## Which of the crystals of the Cu3Au type has the wanted Debye temperature

I wanted one of 14 crystals of the Cu3Au type with a Debye temperature of 199 K, within 10 K. The candidates were calculated one by one with PET-OMat-S in UPET.

The mean atomic mass is already known for every candidate:

```
candidate,mean atomic mass (u)
NbIr3,167
MgAu3,154
FePd3,94
TaCd3,130
LaBi3,191
MnNi3,58
Cu3Ag,75
YAl3,42
ZrAl3,43
Co3Ru,69
MnPt3,160
MnPd3,94
ScNi3,55
PdPt3,173
```

Looking at earlier results for crystals of the Cu3Au type, those with a higher mean atomic mass tend to have a lower Debye temperature. I used that to pick candidates.

1. MnNi3 comes first, at 482 K.
2. That's above the target. Next is PdPt3, whose mean atomic mass is higher at 173 u, and it gives 203 K.

This one meets the target of 199 K, so the search ends here after two runs.